**Screening point defects in crystals that contain boron for a target substitution energy**

The target is a substitution energy of 0.8 eV, within 0.1 eV. There are 10 point defects in crystals that contain boron to choose from. Each is calculated in turn with r2SCAN in the unnamed plane-wave code. We start from known values of the change in volume per atom. Earlier calculations give them for all candidates, as listed below.

| candidate | crystal structure | defect | change in volume (%) |
|---|---|---|---|
| CrB | Cmcm | W-doped, cell of 24 atoms | 2.55 |
| CaB3C3 | R3m | Y-doped, cell of 28 atoms | 0.46 |
| ThIr3B2 | P6/mmm | Fe-doped, cell of 36 atoms | -0.88 |
| KZn2BBr2O3 | R32 | Cd-doped, cell of 63 atoms | 1.07 |
| Ta3Ru5B2 | P4/mbm | Ti-doped, cell of 40 atoms | -0.57 |
| CuBC4N4 | P-43m | In-doped, cell of 40 atoms | 2.67 |
| ThReB4 | Cmmm | W-doped, cell of 24 atoms | 0.54 |
| W2B | I4/mcm | Re-doped, cell of 24 atoms | -0.40 |
| AlGaBAs3 | P3m1 | In-doped, cell of 54 atoms | 0.99 |
| ThOs2B2 | Fddd | Ba-doped, cell of 30 atoms | 1.01 |

For point defects in crystals that contain boron, earlier results link the change in volume per atom and the substitution energy. A larger change in volume per atom mostly means a higher substitution energy. The choice of candidates follows this rule.

First, Y-doped CaB3C3 is calculated. The result is -1.0 eV.

The result is below the target. The next choice is Cd-doped KZn2BBr2O3, with a larger change in volume per atom of 1.07 %. It gives 0.8 eV.

The result is close enough to the target of 0.8 eV. This crystal is the answer, found after two runs.